## Choice of share of Bi replaced by Y for a target band gap in Bi2SeO2 (I4/mmm)

At what share of Bi replaced by Y does Bi2SeO2 (I4/mmm) have a band gap of 0.3 eV, to within 0.1 eV? I find out with calculations in CP2K 2026.2, using LDA. Before these calculations I relaxed the crystal structures with a different method, HSE06. For this question I am restricted to runs at 0, 25, 50, 75 and 100 %.

A first calculation at 100 % yields 2.0 eV. The first run used a setting at one end of the available range, and its result was too high. Only the settings on one side of it are left, so I run 75 % next. It gives 1.5 eV. A linear estimate from the last two runs puts the target near 15 %. I run at 25 %, the closest available setting, and get 1.1 eV. The change was in the right direction but too small, so I take 0 % next and obtain 0.3 eV. This result lies close enough to 0.3 eV, and the search ends after four runs.

All runs mentioned above appear in the following table in the order of their making.

```
share replaced (%)  band gap (eV)
100                           2.0
75                            1.5
25                            1.1
0                             0.3
```